Out of 15 crystals that contain sulfur, which one has a maximum zone-centre phonon frequency without LO shift of 214.81 cm⁻¹, to within 20.00 cm⁻¹? I calculated the candidates one by one with PBEsol in VASP 6.6.1. The volume per atom values below come from earlier calculations, one for each candidate.

| candidate | volume per atom (Å³) |
|---|---|
| MgSnTeS (P4/mmm) | 24.958 |
| Cd4TeSeS2 (Pm) | 27.840 |
| In2SeS (Pmn2_1) | 24.353 |
| MgSc2S4 (spinel) | 21.171 |
| IrCS4 (P2_1/c) | 17.581 |
| Cs2HgS (Heusler) | 35.453 |
| Li2HgSiTe3S (Cm) | 26.997 |
| CaLiAgS2 (I-4m2) | 21.429 |
| Zn2BeCd3S6 (P3m1) | 21.059 |
| MgPb3S4 (R-3m) | 23.624 |
| In2CS (P3m1) | 20.594 |
| Hg4TeS3 (P-4m2) | 27.635 |
| Zn5Hg3SeS7 (P3m1) | 21.854 |
| Ag3SBr (R3) | 21.133 |
| PtSn3S8 (R-3m) | 22.528 |

Earlier results for crystals that contain sulfur suggest that a larger volume per atom usually goes with a lower maximum zone-centre phonon frequency without LO shift, and we use that to guide the choice.

First up is CaLiAgS2, and its maximum zone-centre phonon frequency without LO shift is 387.88 cm⁻¹.

Since the result is too high, I moved to a crystal with a larger volume per atom, namely MgPb3S4 (23.624 Å³), which gives 277.61 cm⁻¹.

From a straight line through the two most recent results, the target should sit at a volume per atom of about 24.874 Å³. The best match left is MgSnTeS at 24.958 Å³, giving 211.92 cm⁻¹.

This crystal matches the target within tolerance, which ends the search.